# Which share of Br replaced by I gives LiBr (rock salt) the volume per atom I want

Goal: a volume per atom of 24.4 Å³ for LiBr (rock salt), within 0.3 Å³, by adjusting the share of Br replaced by I. Calculations: PBEsol, Quantum ESPRESSO. I have 0, 25, 50, 75 and 100 % to choose from when setting up runs, and nothing in between.

I began with 0 % and got 19.8 Å³. Since the starting setting was already an extreme one and the result was too low, I could only move in one direction. The next run, with 50 %, gives 23.0 Å³. From a linear estimate over the last two runs, the target should be near 72 %. The nearest setting I can use is 75 %: 24.4 Å³. This lies within the tolerance, which ends the search after three runs.